Here, 12 crystals that contain nitrogen are candidates for a band gap of 3.31 eV, with a tolerance of 0.10 eV. Their band gaps are calculated singly with LDA, run in ABINIT, until one fits. The atomic positions and cell shapes come from a prior relaxation at the PBE level.

The table below gives the known mean atomic mass of every candidate.

| candidate | structure | mean atomic mass (u) |
|---|---|---|
| Sn3N4 | I-43d | 58.88 |
| Zr2N2O | I4/mmm | 45.29 |
| AlGaPN | Pmm2 | 35.42 |
| TaNbN2 | P-6m2 | 75.47 |
| VN | wurtzite | 32.47 |
| Si3N4 | P6_3/m | 20.04 |
| YScGaN3 | P3m1 | 40.93 |
| Ti2N2O | Cmc2_1 | 27.95 |
| Sn2SN2 | P6_3/mmc | 59.50 |
| Zn2PbN2 | P-3m1 | 73.19 |
| GaN | zinc blende | 41.87 |
| AlN | P6_3/mmc | 20.49 |

For crystals that contain nitrogen, earlier work suggests a general tendency: where the mean atomic mass is higher, the band gap is mostly smaller. The search makes use of this.

For Zr2N2O, the first crystal examined, the result is 1.51 eV. Since the value is too low, the next candidate should have a lower mean atomic mass. AlN, with 20.49 u, gives 3.30 eV. This crystal fulfils the requirement, and no further candidates need to be examined.